**Exercise: choosing among crystals of space group P3m1 by band gap**

Find, among 11 crystals of space group P3m1, one with a band gap of 0.53 eV within 0.03 eV. Each candidate is calculated in turn with PBE+D3 in CP2K. Structures: relaxed with PBE before the calculations reported here. Known beforehand is the mean atomic mass of every candidate:

| candidate | mean atomic mass (u) |
|---|---|
| ZnHgPbTe3 | 142.66 |
| ZnSiN2 | 30.37 |
| InBP2 | 46.89 |
| Ge5Sn | 80.31 |
| MgZn3O4 | 35.56 |
| GaInBi2 | 150.63 |
| GaBP2 | 35.62 |
| BSbP2 | 48.63 |
| MgZnHgTe3 | 112.18 |
| AlBP2 | 24.93 |
| GaCuSeS | 61.08 |

For crystals of space group P3m1, earlier results show that those with a higher mean atomic mass mostly have a smaller band gap, so the choice follows mean atomic mass.

Calculating GaInBi2 first yields a band gap of 0.00 eV.

To bring the value up, we choose a lower mean atomic mass. Ge5Sn has 80.31 u and gives 0.00 eV.

Since the value is too low, AlBP2 follows, its mean atomic mass being lower at 24.93 u. It yields 0.54 eV.

The search ends here: this crystal is the one sought, after three runs.